# Which of the crystals of four elements has the wanted minimum direct gap

Which of these 11 crystals of four elements has a minimum direct gap of 0.924 eV, within 0.200 eV? I answered this with HSE06@PBE calculations in GPAW, one candidate after another. The crystal structures were relaxed beforehand with PBEsol, not with the method used here.

For each candidate the table gives the known mean atomic mass.

| candidate | structure | mean atomic mass (u) |
|---|---|---|
| Ba2TaBiO6 | R-3 | 76 |
| Al3In3As4P2 | Cm | 66 |
| HfAg2MoO6 | R-3 | 59 |
| Ba3HfSn2O9 | P4/mmm | 65 |
| LiInPI | R3m | 70 |
| ZrSi2GeO8 | C2 | 29 |
| KYZr2O6 | P4/mmm | 41 |
| AlInB2P4 | Amm2 | 36 |
| SrCaSn2O6 | Fm-3m | 46 |
| KLi3H8N4 | I-4 | 8 |
| KAg2SbTe4 | I-42m | 111 |

For crystals of four elements, earlier results suggest that the minimum direct gap is mostly smaller when the mean atomic mass is higher. I pick the next candidate with this in mind.

The first candidate is LiInPI, and its minimum direct gap comes out as 1.689 eV. That is too high, so I take a crystal with a higher mean atomic mass: Ba2TaBiO6, with 76 u. It gives 3.709 eV. The rule of thumb fails for Ba2TaBiO6: the result moved away from the target. Clearly the mean atomic mass is not all that matters. I keep searching. To bring the value down I go to a higher mean atomic mass: KAg2SbTe4 at 111 u gives 0.861 eV. This is the crystal I was looking for.